This search concerned the share of Ga replaced by Al needed for Ga3In3AsP5 (Cm) to reach a lattice parameter b of 6.9744 Å, within 0.0006 Å. The lattice parameter b was calculated with PET-OMAD-S, using UPET. Runs could be performed only at 0, 33.3, 66.7, 83.3 and 100 %.

At 66.7 %, the first run gave 6.9838 Å.
Too high a value had been obtained, and with only one run the direction was unclear. At 83.3 %, the second run gave 6.9848 Å.
Since the last step had led away from the target, the search turned to the other side, to 0 %, which gave 6.9747 Å.
That value was close enough to 6.9744 Å, and no further runs were made. In total the search took three runs.